Runs in CP2K with PBE are used to find the thickness of a film with (110) faces at which the ionisation energy of ScN (rock salt) comes to 3.331 eV, to within 0.010 eV. Calculations are limited to 6.4, 9.6, 12.8 and 16 Å.

First run at 9.6 Å: the result is 3.435 eV. That is too high, and one run does not show which way to go. A second run at 6.4 Å gives 3.528 eV.

Further from the target than before. Reversing direction, the run at 12.8 Å gives 3.361 eV. Right direction, too short a step. At 16 Å, further on, the value is 3.337 eV. This lies close enough to the target of 3.331 eV, and the search stops after four runs.